### Searching crystals of four elements for a target formation energy

We have 11 crystals of four elements and want one whose formation energy is -3.262 eV/atom, give or take 0.100 eV/atom. We calculate the formation energy for one candidate after another with MACE-MPA-0 in MACE.

From earlier calculations we already have the mean nearest-neighbour distance of each candidate, and we put them in a table.

<table>
<tr><th>candidate</th><th>structure</th><th>mean nearest-neighbour distance (Å)</th></tr>
<tr><td>La2NiSiS6</td><td>P4/mmm</td><td>2.45</td></tr>
<tr><td>Sr3ZrSn2O9</td><td>Pmm2</td><td>2.21</td></tr>
<tr><td>ScAl2BiO6</td><td>P-3m1</td><td>1.95</td></tr>
<tr><td>TaInSeS</td><td>Pmm2</td><td>2.64</td></tr>
<tr><td>CaLaSn2O6</td><td>R32</td><td>2.18</td></tr>
<tr><td>AlGa2As2N</td><td>Pm</td><td>2.20</td></tr>
<tr><td>YScAlN3</td><td>P2/m</td><td>2.22</td></tr>
<tr><td>ZrHfTi2Si4</td><td>Pm</td><td>2.52</td></tr>
<tr><td>ScPb2AsO6</td><td>Fm-3m</td><td>2.09</td></tr>
<tr><td>TiCo3Pt3Mo</td><td>P-4m2</td><td>2.64</td></tr>
<tr><td>ZrHfTi2O8</td><td>I-4m2</td><td>1.87</td></tr>
</table>

If we look at earlier results for crystals of four elements, a larger mean nearest-neighbour distance mostly comes with a higher formation energy. We choose the next candidate with that in mind.

First up is CaLaSn2O6. It comes out at -2.420 eV/atom.

That lands too high. We choose ZrHfTi2O8, which has a smaller mean nearest-neighbour distance of 1.87 Å, and get -3.322 eV/atom.

That is the one we want, so we stop the search after two runs.